Which biaxial strain in the (0001) plane brings the effective hole mass of B6PN5 (R3) to 1.03 mₑ? We accept results within 0.01 mₑ. Each run is done with tblite at the GFN1-xTB level. Runs can be done at -3.6, -2.4, -1.2 and 0 % and nowhere else. Any answer has to come from one of these settings.

The first run, at 0 %, gives 1.33 mₑ. Run one sat at the edge of the available settings. The value it gave was too high. So the search can only move one way from here. Next up is −2.4 %, which gives 1.00 mₑ. The runs at −2.4 % and 0 % lie on either side of the target. A run at −1.2 %, between them, gives 1.02 mₑ. That is within the tolerance of the target. The search ends here. An interpolation between runs places the exact value of 1.03 mₑ at about −1.16 %.